## Adjusting the thickness of a film with (100) faces to obtain the required density of states near the Fermi level in VRuN (I-4m2)

The aim is to find the thickness of a film with (100) faces at which the density of states near the Fermi level of VRuN (I-4m2) reaches 0.644 states/eV per atom, to within 0.007 states/eV per atom. This is answered with r2SCAN calculations in the unnamed code. Each structure had already been relaxed with PBE, and these calculations were performed on the resulting geometries. It should be borne in mind that the workflow permits runs at 4, 6.1, 8.1 and 10.1 Å alone.

Starting at 4 Å yields 0.839 states/eV per atom.

Next is 8.1 Å, which gives 0.665 states/eV per atom. It was chosen because the first run, at an extreme of the range, gave a value above the target, so only one side of the range was left to search.

The last step went the right way but not far enough, so the next run is at 10.1 Å, further on. It gives 0.648 states/eV per atom.

The result is within tolerance, which concludes the search.